We look for the pressure at which the bulk modulus of AlH3 (R-3c) reaches 52.4 GPa within 1.0 GPa, and answer this with PBEsol calculations in Quantum ESPRESSO. Calculations are possible at 0, 1.5, 3, 4.5 and 6 GPa and at no intermediate or further settings.

The first run, at 0 GPa, gives 37.5 GPa. A first result below the target at the outermost setting leaves only one direction open. The search therefore turns to 1.5 GPa and finds 45.3 GPa. From a linear estimate through the last two runs, the target lies at about 2.9 GPa. The closest setting we can use is 3 GPa, which gives 52.5 GPa. The value falls within the tolerance, and the search concludes here.